The aim is to find the pressure at which SiO2 (rutile) has a band gap of 7.637 eV to within 0.020 eV. Each run is an HSE06@PBE calculation in GPAW 26.7.0. The calculations start from structures that had already been relaxed with PBEsol. No settings other than 0, 2, 4 and 8 GPa can be run.

Starting from 0 GPa gives 7.516 eV. Too low a value from the first run, made at the outermost setting, leaves one side to search. Running 2 GPa next yields 7.631 eV. With the result this close to 7.637 eV, within the tolerance, no further runs are needed. The search took two runs.